The task is set for In2TeSe (single layer). At which share of In replaced by Al does its formation energy come to -0.378 eV/atom, within 0.004 eV/atom? Calculations with PBEsol in GPAW 26.7.0 are used to answer this. Available settings: 0, 16.7, 50, 83.3 and 100 %. No other settings can be run.

The search is started at 0 %. The result is -0.364 eV/atom. Too high a value was returned by the first run. That run had been made at an extreme setting. For this reason the remaining candidates all lie on one side, and 50 % is taken next. The result is -0.420 eV/atom. The target is placed at about 13 % by a straight line through the last two runs. The run at 16.7 %, the nearest setting, gives -0.386 eV/atom. Between 0 % and 16.7 %, no further settings are available. The target of -0.378 eV/atom falls between their results, but neither is within the tolerance. The closer value, -0.386 eV/atom, is given by 16.7 %. By a straight line between the two results, the target would be reached at about 11 %.